Which of 10 crystals that contain silicon comes to a band gap of 1.113 eV, within 0.200 eV, was determined through successive HSE06 calculations in VASP 6.6.1, one candidate per run. All calculations start from geometries that had been relaxed with PBEsol.

The table below gives the known mean atomic mass of every candidate.

```
candidate         mean atomic mass (u)
Si2GeSnO8 (Cmmm)                  31.3
TiSiO4 (I-4m2)                    23.3
Si3GeSnC3 (Cm)                    39.0
Si3Ge5 (Pm)                       55.9
HfSiS (P4/nmm)                    79.5
HfPtSi (Pnma)                    133.9
HfSi5C6 (P3m1)                    32.6
ZrSi3O8 (Cmmm)                    25.3
Si5Ge3 (P-43m)                    44.8
CdSiN2 (R3m)                      42.1
```

In earlier results for crystals that contain silicon, the band gap mostly falls as the mean atomic mass rises, and this relation guided which candidate came next.

For Si3Ge5, the first crystal calculated, the band gap is 0.858 eV. Too low a value calls for a lower mean atomic mass, so Si5Ge3, with 44.8 u, follows and gives 1.063 eV. This crystal is therefore the one that was sought, and the search ended there.